We determine the share of Zr replaced by Na at which Zr3Hf (P6_3/mmc) attains a lattice parameter a of 6.3707 Å to within 0.0020 Å, using PBEsol in Quantum ESPRESSO. Only the settings 0, 5.56, 8.33 and 16.67 % are admissible for the calculations.

Starting from 0 %, the calculation gives 6.3546 Å. The first run used a setting at one end of the available range and gave a value below the target, so only settings on one side remain. The next run, at 8.33 %, gives 6.3873 Å. Linear estimation from the two latest runs gives about 4.1 %. The nearest available setting is 5.56 %, which returns 6.3703 Å. This meets the target: at 5.56 %, the result is 6.3703 Å, after three runs.